Finding the pressure that gives Ga2O3 (R-3c) the wanted lattice parameter c

Question: at which pressure does Ga2O3 (R-3c) reach a lattice parameter c of 13.72 Å, to within 0.01 Å? The answer comes from GFN1-xTB calculations run in tblite. Runs exist for 0, 1.5, 3 and 6 GPa and for no other settings.

At 0 GPa, the first result is 13.95 Å. The value so far is too high. Since pressure usually shortens the lattice parameters, the next setting to try is 3 GPa, which gives 13.83 Å. A straight line through the last two runs reaches the target at about 5.8 GPa. The nearest available setting is 6 GPa, which gives 13.72 Å. That is within the tolerance, so the search stops here.